Effective hole mass of Al3InO6 (Cm) as a function of biaxial strain in the (100) plane

Search log for Al3InO6 (Cm): which biaxial strain in the (100) plane gives an effective hole mass of 2.958 mₑ, with a tolerance of 0.006 mₑ? Each point is a WC calculation in SIESTA 5.4.2. No relaxation was part of these runs. The structures had already been relaxed with PBEsol. Only -2.25, -1.5, -0.75 and 0 % are available as settings for the runs.

The search starts at 0 %, which gives 2.886 mₑ. Undershoot on run one, taken at the limit of the settings. Moving inward to −0.75 %, the value is 2.946 mₑ. Right direction, too short a step. Moving on to −2.25 % gives 3.073 mₑ. Since the results at −2.25 % and −0.75 % bracket the target, −1.5 % is tried next and gives 2.977 mₑ. Search ends without a match. The target of 2.958 mₑ lies between the results for −1.5 % and −0.75 %, which are neighbouring settings, but neither is within tolerance. Closest is −0.75 % at 2.946 mₑ. A straight line between the two results reaches the target at about −1.04 %.

Below is the full list of runs, kept in the order in which they were done.

| strain (%) | hole mass (mₑ) |
|---|---|
| 0 | 2.886 |
| −0.75 | 2.946 |
| −2.25 | 3.073 |
| −1.5 | 2.977 |